A worked example: setting the volume per atom of Co3Pd (R-3m) through the biaxial strain in the (0001) plane

Here the aim is to adjust the biaxial strain in the (0001) plane until the volume per atom of Co3Pd (R-3m) comes within 0.02 Å³ of 12.12 Å³. Each run is a calculation with EAM in LAMMPS 22 Jul 2025. The calculations can be carried out only at the following settings: -3, -2, -1 and 0 %.

We begin at 0 % and obtain 12.28 Å³. The value so far is too high. We know that stretching a crystal usually gives it more volume, so the next setting to try is -2 %. It gives 11.98 Å³. If we draw a straight line through the last two runs, it meets the target at roughly -1.1 %. We therefore take the nearest available setting, -1 %, and obtain 12.13 Å³. The value agrees with the target of 12.12 Å³ within the tolerance, which concludes the search after three runs.